Task: find the share of Ta replaced by Hf at which the mean nearest-neighbour distance of Ta4WC5 (Immm) reaches 2.2233 Å, within 0.0030 Å. Calculations with PBEsol in GPAW answer this. Runs are possible only at 0, 25, 50, 75 and 100 %.

At 25 %, the first result is 2.2088 Å. That is too low. One run cannot show which way to go, so a second one follows at 50 %. It gives 2.2243 Å. That is within the tolerance of the target, so the search ends.